Crystals of three elements with a desired band gap

The target is a band gap of 1.4 eV within 0.2 eV. Candidates are 12 crystals of three elements, calculated successively with PBE0@PBE in GPAW. Structures were relaxed beforehand with PBE.

Already known for all candidates is the mean atomic mass, shown below.

```
candidate	structure	mean atomic mass (u)
Al3Ga2As5	Imm2	59.5
Ca2SeS	P-6m2	47.8
Si3Pb2C5	Cm	55.9
K3BrCl2	P-3m1	44.7
Al2SbP	P-4m2	51.7
Rb2TeF6	Fm-3m	45.8
YAl3N4	Cm	28.2
Pb2SeS	R-3m	131.4
ZnSn2O5	Cmcm	47.8
ZnSnO3	C2/m	46.4
W2MoO9	Cmmm	50.6
MgZn5O6	P-4m2	37.3
```

The choice is guided by earlier results for crystals of three elements: those with a higher mean atomic mass mostly have a smaller band gap. The calculation begins with W2MoO9 and yields 2.5 eV. Since the value lies above the target, we turn to Al3Ga2As5, whose mean atomic mass is higher at 59.5 u. It gives 2.4 eV. Too high. A higher mean atomic mass is needed, so Pb2SeS (mean atomic mass 131.4 u) is calculated, giving 1.4 eV. This crystal is the one sought, and the search ends.